For Li5PS4Cl2 (Amm2), we search for the strain along [010] under uniaxial stress that brings the minimum direct gap to 2.536 eV, allowing a deviation of 0.010 eV. All runs use PBEsol in GPAW 26.7.0. Only the following settings are available for runs: -4.5, -3, -1.5 and 0 %.

The run at 0 % comes first and gives 2.679 eV. The result at the extreme setting exceeds the target, which leaves settings on a single side. Of these, −3 % is the next to run, and it returns 2.564 eV. We moved in the right direction, but not far enough. The next run, at −4.5 %, gives 2.499 eV. The available settings −4.5 % and −3 % are neighbours, and the target of 2.536 eV lies between their results, yet neither result is within the tolerance. The closest of the two is −3 %, with 2.564 eV. A straight line between the two results reaches the target at about −3.6 %.